The minimum direct gap of crystals that contain cadmium and a search for a set value

Goal: a minimum direct gap of 4.822 eV, within 0.200 eV, among 11 crystals that contain cadmium. Candidates are calculated singly with PBEsol+D3(BJ) in GPAW.

From earlier calculations, the candidates have the following mean nearest-neighbour distances:

| candidate | structure | mean nearest-neighbour distance (Å) |
|---|---|---|
| BeCd3TeSe3 | P3m1 | 2.48 |
| NaCdF3 | cubic perovskite | 2.34 |
| CdF2 | fluorite | 2.32 |
| MgCd3TeSe3 | P3m1 | 2.60 |
| MgCdSeS | Pmm2 | 2.48 |
| RbCdF3 | cubic perovskite | 2.37 |
| KCdF3 | cubic perovskite | 2.36 |
| ZnCd3TeSe3 | P3m1 | 2.56 |
| Cd3SnTeSe3 | P3m1 | 2.67 |
| In2CdSe4 | I-42m | 2.59 |
| ZnCdTe2 | P-4m2 | 2.64 |

Guide for the search: in earlier results for crystals that contain cadmium, a larger mean nearest-neighbour distance mostly came with a smaller minimum direct gap.

1. Starting with Cd3SnTeSe3, the minimum direct gap comes out as 0.631 eV.
2. The result is too low. With a smaller mean nearest-neighbour distance of 2.37 Å, RbCdF3 is next and gives 4.820 eV.

Its value matches the target of 4.822 eV within the tolerance, so this is the crystal we were looking for.